At which pressure does the volume per atom of HfSnO4 (I4_1/a) reach 10.62 Å³, within 0.03 Å³? Calculations with PET-OMAD-S in UPET answer this. Runs are possible at 0, 4, 8 and 12 GPa, and not at any setting in between.

The result of the first run, at 0 GPa, is 11.22 Å³. It is known that pressure lowers the volume per atom. As the value obtained so far is too high, the search moves to 4 GPa, and the result there is 10.99 Å³.

Following a straight line through the last two runs, the target lies near 10.4 GPa. The next run uses 12 GPa, the nearest setting, and gives 10.60 Å³. This is close enough to the target to fall within the tolerance, and the search finishes with three runs.